Co2NiCu (Pmm2): the biaxial strain in the (001) plane is sought at which the density equals 8.97 g/cm³ within 0.02 g/cm³. Runs use EAM in LAMMPS. The available settings are limited to -3.6, -2.4, -1.2 and 0 %.

The search begins at 0 %, with a result of 8.85 g/cm³. Stretching a crystal usually lowers its density. With the value too low, the next run uses -2.4 % and gives 9.08 g/cm³. From a straight line through the two latest results, the target is expected near -1.3 %. At -1.2 %, the nearest setting available, the result is 8.97 g/cm³. The target is 8.97 g/cm³, and this result is within tolerance. The search ends after three runs.